**Setting the density of MgSiO3 (R3c) by adjustment of the biaxial strain in the (0001) plane**

We seek the biaxial strain in the (0001) plane at which MgSiO3 (R3c) attains a density of 3.729 g/cm³, within 0.010 g/cm³, using PBE calculations in GPAW. Calculations are, however, available only at -2.4, -1.2, 0, +1.2 and +2.4 %, so the answer must be drawn from these settings alone.

A first calculation at −2.4 % produces 3.963 g/cm³. Because stretching a crystal usually lowers its density, a value that is too high indicates which side of the range to explore. The next run, at 0 %, yields 3.829 g/cm³. Since the previous step fell short, the setting is advanced to +1.2 %, where the result is 3.763 g/cm³. The direction was correct and the distance insufficient. A run at +2.4 %, further along, gives 3.699 g/cm³. Although the target of 3.729 g/cm³ is bracketed by the results for +1.2 % and +2.4 %, two neighbouring settings, it is not matched within the tolerance by either. The best available is +2.4 %, at 3.699 g/cm³. A linear estimate places the target at about +1.8 %.